### Which of the crystals of three elements has the wanted band gap

This entry searches 10 crystals of three elements for one with a band gap of 0.95 eV, within 0.09 eV. Each candidate is calculated in turn with r2SCAN in the unnamed plane-wave code. All calculations start from structures that had already been relaxed with PBE. Below is the mean atomic mass of each candidate, known beforehand.

\begin{tabular}{lrr}
\hline
candidate & structure & mean atomic mass (u) \\
\hline
CaMnSe2 & I4\_1/amd & 63 \\
Hf11VO24 & Pmm2 & 67 \\
MgZnO2 & Cm & 30 \\
Ni4Si3Ge & R3 & 49 \\
In5AsP4 & Imm2 & 77 \\
CdSn3Te4 & Pm-3m & 122 \\
TaWN2 & Imm2 & 98 \\
CoMo2S4 & C2/m & 54 \\
AlGa5N6 & Cm & 38 \\
AlCo8W3 & R3m & 87 \\
\hline
\end{tabular}

In earlier results for crystals of three elements, the ones with a higher mean atomic mass mostly had a smaller band gap. This serves as a guide for the search.

Starting with CdSn3Te4, the calculation gives 0.00 eV. Too low. Moving to a lower mean atomic mass, the next choice is TaWN2 (98 u), which yields 0.00 eV. The value falls short, so the search turns to Hf11VO24, whose mean atomic mass is lower at 67 u. Its result is 0.92 eV. The result falls within the tolerance, so this crystal is the answer and no more candidates need checking.